Tuning the lattice parameter c of In2Si2O7 (C2/m) through the share of In replaced by Sc

The aim of this part of the work was to locate the share of In replaced by Sc for which the lattice parameter c of In2Si2O7 (C2/m) equals 4.753 Å within a tolerance of 0.001 Å. The calculations were carried out with SevenNet-l3i5 in SevenNet. Since runs are possible only at 0, 25, 50, 75 and 100 %, the answer is restricted to these values.

At 0 %, the initial run gives 4.757 Å.

With the first run at the edge of the range giving too high a value, the search could continue in one direction only, and the run at 50 % then gave 4.747 Å.

A straight line through the last two results reaches the target at about 20 %. The nearest available setting is 25 %, which gives 4.753 Å.

This is close enough to the target of 4.753 Å to fall within the tolerance, which ended the search.

For completeness, every run discussed in this section is collected in the following table, arranged in the order in which it was carried out.

```
share replaced (%)  c (Å)
0                   4.757
50                  4.747
25                  4.753
```